Maximum zone-centre phonon frequency without LO shift as a selection criterion for crystals that contain silver

From a set of 11 crystals that contain silver, a crystal with a maximum zone-centre phonon frequency without LO shift of 527.4 cm⁻¹ is sought, with a tolerance of 20.0 cm⁻¹. The maximum zone-centre phonon frequency without LO shift is computed for one candidate at a time using MACE-MPA-0 in MACE.

Values of the volume per atom from earlier calculations are available for each candidate and are shown in the table below.

| candidate | structure | volume per atom (Å³) |
|---|---|---|
| Ag2SnPbO4 | P-6m2 | 17.5 |
| AgPt3 | Cu3Au type | 15.9 |
| AgInTe2 | R3m | 35.2 |
| ZnAg2SnO4 | P-3m1 | 14.5 |
| CuAgAuSn | F-43m | 18.0 |
| LiAgSO4 | P6_3 | 13.4 |
| InCoAgSe3 | Cm | 25.7 |
| CsAgO | Cmcm | 30.7 |
| NiAg2Ru | R3m | 15.1 |
| AgAuPb4 | I422 | 26.9 |
| YAg | CsCl type | 24.4 |

Earlier results for crystals that contain silver show that those with a larger volume per atom mostly have a lower maximum zone-centre phonon frequency without LO shift. This relation is used to guide the choice of candidates.

The first candidate is InCoAgSe3, whose maximum zone-centre phonon frequency without LO shift comes out as 215.3 cm⁻¹. Being below the target, this result points to a crystal with a smaller volume per atom. Ag2SnPbO4, whose volume per atom is 17.5 Å³, gives 546.0 cm⁻¹. With this result the search is complete after two runs. The crystal matches 527.4 cm⁻¹ within the tolerance.